We look for the biaxial strain in the (0001) plane that brings the density of Y2Sc5N7 (R-3m) to 4.978 g/cm³, within 0.009 g/cm³, calculating each setting with r2SCAN in VASP 6.6.1. Only the settings -2.25, -1.5, -0.75 and 0 % are available, so the search is limited to these values.

We start at 0 % and get 4.803 g/cm³.

The current value is too low. From physics, stretching a crystal usually lowers its density. That points us to -0.75 %, and the run gives 4.860 g/cm³.

The linear estimate from the last two runs puts the target near -2.30 %. We run at -2.25 %, the closest setting available, and get 4.977 g/cm³.

That result is close enough to the target of 4.978 g/cm³, and we stop after three runs.

All runs so far are collected in the following table, in chronological order.

```
strain (%)  density (g/cm³)
0                     4.803
-0.75                 4.860
-2.25                 4.977
```